### Setting the mean nearest-neighbour distance of Cs2O (R-3m) by biaxial strain in the (0001) plane

The question is at which biaxial strain in the (0001) plane the mean nearest-neighbour distance of Cs2O (R-3m) reaches 2.803 Å, within 0.003 Å. I answered it with PBEsol calculations in VASP. I can only run it at -1.5, 0, +1.5 and +3 %.

Starting at 0 %, I got 2.821 Å. The current value is too high. The relevant fact here is that stretching a crystal usually moves its atoms apart. Following it, the next setting is -1.5 %. That run gives 2.804 Å. So the answer is -1.5 %, where the result is 2.804 Å. The search took two runs.